**Finding a target effective electron mass among crystals that contain tantalum**

Which of 13 crystals that contain tantalum has an effective electron mass of 1.53 mₑ, within 0.05 mₑ? We calculate the effective electron mass for one candidate at a time with WC in SIESTA. Earlier calculations provide the following values of the band gap for the candidates.

| candidate | structure | band gap (eV) |
|---|---|---|
| TaNbAg2O6 | R-3 | 1.383 |
| LaTaO4 | P2/c | 3.811 |
| TaPO5 | P4/nmm | 3.535 |
| TaPO5 | C2/c | 3.554 |
| Sr2ScTaO6 | Pmm2 | 1.251 |
| Ta2O5 | Cm | 3.023 |
| Sr2LaTaO6 | Pmm2 | 2.410 |
| TaNbP2O10 | P4mm | 3.075 |
| Ta3VO10 | Amm2 | 1.931 |
| LaTaO4 | Cmmm | 2.232 |
| TaFeSb | half-Heusler | 0.842 |
| Li2TaNbO6 | R-3 | 2.713 |
| TaNbAg2O6 | R3 | 1.543 |

The search draws on earlier results for crystals that contain tantalum, which show that a larger band gap mostly comes with a larger effective electron mass.

We start with TaPO5 (P4/nmm), which gives 0.86 mₑ. To bring the result up toward the target, we choose a larger band gap: LaTaO4 (P2/c) with 3.811 eV, giving 1.56 mₑ. The search therefore ends with this crystal as the one sought.